Target: a lattice parameter c of 6.155 Å for Hf2TiRuN4 (Pmmm), within 0.002 Å. The setting varied is pressure, and each run is carried out with PET-OMat-S in UPET 0.3.1. Runs are possible at 0, 2, 4 and 6 GPa and at no other setting.

The search begins with a run at 0 GPa. The result is 6.170 Å.

At this point the result is too high. It is known that pressure usually shortens the lattice parameters, so the search moves to 2 GPa, obtaining 6.155 Å. As this falls within the tolerance, the search is complete after two runs.